Searching crystals of space group P4/mmm for a chosen degree of spin polarisation near the Fermi level

Among 13 crystals of space group P4/mmm, which one has a degree of spin polarisation near the Fermi level of 51.7 % (within 2.0 %)? We compute candidates singly with r2SCAN in the unnamed plane-wave code.

Earlier calculations supply the mean nearest-neighbour distance for all candidates. We list them in the table below.

```
candidate	mean nearest-neighbour distance (Å)
SrYFe2O5	2.097
BiVO4	2.148
CaYFe2O5	2.080
FeCoPt2	2.670
Sc2GaCo	2.786
Sr2RuPbO6	2.164
Sc2AlCo	2.792
BaLaCo2O6	2.078
Fe5Co4Pd	2.475
Cu2PtRh	2.564
NbCo6Mo	2.526
Sc2InCo	2.846
Gd4BiSbC4	2.606
```

We let earlier results guide the choice: for crystals of space group P4/mmm, the degree of spin polarisation near the Fermi level is mostly lower where the mean nearest-neighbour distance is larger.

The search begins with CaYFe2O5 and obtains 62.8 %.

Since the value is too high, we choose Sr2RuPbO6, with a larger mean nearest-neighbour distance of 2.164 Å, and obtain 33.4 %.

Fitting a straight line to the last two results places the target at a mean nearest-neighbour distance of about 2.112 Å. SrYFe2O5, at 2.097 Å, is the closest of those left, and its result is 59.8 %.

A linear estimate from the last two results suggests a mean nearest-neighbour distance of roughly 2.118 Å. The closest remaining candidate is BiVO4 (2.148 Å), which yields 53.0 %.

That matches the target 51.7 % within the tolerance, and the search stops at this crystal after four runs.